**A wanted band gap within a set of crystals of four elements**

Using VASP with M06, we calculate the band gap of one candidate at a time until one of the 12 crystals of four elements comes within 0.08 eV of 2.08 eV. The structures used here had already been relaxed with another method, r2SCAN.

Here are the candidates together with their known mean atomic mass.

| candidate | structure | mean atomic mass (u) |
|---|---|---|
| Al2GaSbAs2 | I-4m2 | 66 |
| Al2GaAs2P | I-4m2 | 51 |
| CdHg2SeS2 | Cmc2_1 | 109 |
| Rb2Mg2SbP | P4mm | 62 |
| InCuSeS | P-4 | 72 |
| Na2Mg2SbP | P4mm | 41 |
| Zn2CdSeS2 | Cmc2_1 | 64 |
| Mg2CdSeS2 | Cmc2_1 | 51 |
| CuBSeS | P-4 | 46 |
| Al2GaBiAs2 | I-4m2 | 80 |
| K2Mg2SbP | P4mm | 47 |
| Cs2Mg2SbP | P4mm | 78 |

Earlier results for crystals of four elements show that those with a higher mean atomic mass mostly have a smaller band gap. We use this to guide the choice.

The first candidate is Al2GaAs2P, and its band gap comes out as 2.83 eV.

Too high. We therefore choose Al2GaSbAs2, with a higher mean atomic mass of 66 u, and obtain 2.13 eV.

This result agrees with 2.08 eV within the tolerance, and the search ends with this crystal after two runs.